For BaCdBiF (P4/nmm), the minimum direct gap depends on strain along [001] under uniaxial stress. The aim is a value of 0.225 eV, within 0.006 eV. The calculations are done with PBE in VASP 6.6.1. The settings at which a calculation may be performed are restricted to -1, 0, +1 and +2 %.

Start at 0 %. The result is 0.187 eV. The value is below the target. The direction is not yet known. A second run at -1 % gives 0.149 eV.

A linear estimate puts the target near +1.0 %. The nearest setting available is +1 %. There the result is 0.223 eV. The value is close enough to the target. No further runs are needed.